I want to find the strain along [1-100] under uniaxial stress at which GeBi2Te4 (R-3m) has a mean nearest-neighbour distance of 3.092 Å, within 0.002 Å. For this I use rVV10 in the unnamed code. The runs I have available cover -3.6, -2.4, -1.2 and 0 % and nothing in between.

I begin at -2.4 %, which gives 3.070 Å.

I have a value that is too low. Because stretching a crystal usually moves its atoms apart, the next setting to try is -1.2 %, and it yields 3.081 Å.

If the value changed linearly, the target would be reached at about 0.0 %. The closest available setting is 0 %. It gives 3.092 Å.

That is within the tolerance, so I stop here.